Which biaxial strain in its plane brings the work function of NbMoTe4 (single layer) to 5.325 eV? We accept results within 0.006 eV. Each run is done with VASP at the LDA level. The geometries come from an earlier relaxation with PBEsol. Runs are only possible at 0, +1, +2 and +4 %.

Run 1 is at 0 % and gives 5.231 eV.

Run one sat at the edge of the available settings. The value it gave was too low. So the search can only move one way from here. Next up is +2 %, which gives 5.327 eV. This matches 5.325 eV within the tolerance. No further runs are needed.